### Finding the biaxial strain in the (100) plane that gives FeCo (Amm2) a chosen maximum atomic spin moment

What biaxial strain in the (100) plane brings the maximum atomic spin moment of FeCo (Amm2) to 2.54 μB? We accept anything within 0.01 μB and find it with PBEsol calculations in VASP. Keep in mind that runs are possible only at -2.4, -1.2, 0, +1.2 and +2.4 %, and at no other setting.

Starting at 0 %, we get 2.61 μB.

That is too high, and from one run we can't tell which way to go. So we try +2.4 % as well, which gives 2.65 μB.

Since the last step went the wrong way, we try −1.2 % on the opposite side and get 2.58 μB.

The linear estimate from the last two runs is about −3.3 %. We take −2.4 %, the nearest setting we have, which gives 2.54 μB.

This result is close enough to the target of 2.54 μB, which ends the search.